The aim was to find, among 15 crystals that contain sulfur, one whose mean nearest-neighbour distance is 2.37 Å to within 0.03 Å. I used SevenNet-0 in SevenNet 0.13.0 and calculated one candidate at a time. For all candidates, the mean atomic mass was known beforehand. It is listed here.

```json
[
  {"candidate": "HfSn3S8", "structure": "P-4m2", "mean atomic mass (u)": 66},
  {"candidate": "FeS2", "structure": "Pnnm", "mean atomic mass (u)": 40},
  {"candidate": "Mg4CuS5", "structure": "I4/mmm", "mean atomic mass (u)": 32},
  {"candidate": "NaH6SO6F", "structure": "R3", "mean atomic mass (u)": 12},
  {"candidate": "SrSO3", "structure": "P2_1/m", "mean atomic mass (u)": 34},
  {"candidate": "Ti2CuS4", "structure": "spinel", "mean atomic mass (u)": 41},
  {"candidate": "La8TeSe2SO8", "structure": "C2/m", "mean atomic mass (u)": 78},
  {"candidate": "In2Se2S", "structure": "Cm", "mean atomic mass (u)": 84},
  {"candidate": "CuGeSN", "structure": "P6_3mc", "mean atomic mass (u)": 46},
  {"candidate": "NaBiSeS", "structure": "Pmn2_1", "mean atomic mass (u)": 86},
  {"candidate": "AlGaIn2S6", "structure": "P-6m2", "mean atomic mass (u)": 52},
  {"candidate": "HgS", "structure": "zinc blende", "mean atomic mass (u)": 116},
  {"candidate": "CuAg5As2S8", "structure": "C2", "mean atomic mass (u)": 63},
  {"candidate": "PdSeS", "structure": "P2_13", "mean atomic mass (u)": 72},
  {"candidate": "Zn3TeS2", "structure": "P3m1", "mean atomic mass (u)": 65}
]
```

I relied on a trend seen in earlier results for crystals that contain sulfur: where the mean atomic mass is higher, the mean nearest-neighbour distance is mostly larger as well. I started with Ti2CuS4, which gives 2.31 Å. Since the result is too low, the next candidate has a higher mean atomic mass. I chose CuGeSN (46 u), which gives 1.85 Å. Here the result for CuGeSN went against the rule of thumb, away from the target. Since the mean atomic mass does not settle it, the search continues. Since the result is too low, the next candidate has a higher mean atomic mass. I chose La8TeSe2SO8 (78 u), which gives 2.55 Å. A straight line through the last two results puts the target at a mean atomic mass of about 70 u. Of the remaining candidates, PdSeS comes nearest, at 72 u. It gives 2.36 Å. So this is the crystal that the search was meant to find, reached after four runs.